Here the task is to find which pressure gives Ta3NbSi4 (Pmmm) a volume per atom of 14.715 Å³, within 0.070 Å³, and PBEsol calculations in VASP 6.6.1 do the work. We're limited here, because the only settings available for a run are 0, 5, 10 and 20 GPa.

Our opening run at 20 GPa yields 14.097 Å³. The value so far is too low, and since pressure lowers the volume per atom, the next setting to try is 10 GPa, which gives 14.696 Å³. That result is within the tolerance, and the search ends.